This entry records a search for the pressure at which SiGe (zinc blende) has a density of 4.00 g/cm³, to within 0.01 g/cm³. All runs use Tersoff in LAMMPS 22 Jul 2025. Calculations could be carried out only at the following settings: 0, 1.5, 3, 4.5 and 6 GPa.

At 0 GPa, the result was 3.93 g/cm³. The present result is too low, and because pressure raises the density, the appropriate side of the range is clear. The next run, at 3 GPa, returned 4.06 g/cm³. According to a linear estimate based on the last two runs, the target lies at about 1.6 GPa. The nearest possible setting is 1.5 GPa, and it gave 4.00 g/cm³. This result falls within the accepted tolerance around the target of 4.00 g/cm³. No further setting was tested.

All runs mentioned so far are summarised below, in the order they were made.

| pressure (GPa) | density (g/cm³) |
|---|---|
| 0 | 3.93 |
| 3 | 4.06 |
| 1.5 | 4.00 |